Finding the strain along [1-100] under uniaxial stress that gives Bi (R-3m) a chosen density

Which strain along [1-100] under uniaxial stress gives Bi (R-3m) a density of 9.611 g/cm³ within 0.005 g/cm³? Runs with HSE06 in the unnamed code answer this. Calculations can be run at -1.5, 0, +1.5 and +3 % and at no other settings.

First run at 0 % gives 9.638 g/cm³. The value so far is too high. Since stretching a crystal usually lowers its density, the next setting is +1.5 %, which gives 9.609 g/cm³.

That matches 9.611 g/cm³ within tolerance, and the search stops here, after two runs. Exactly 9.611 g/cm³ lies at about +1.40 %, interpolated between runs.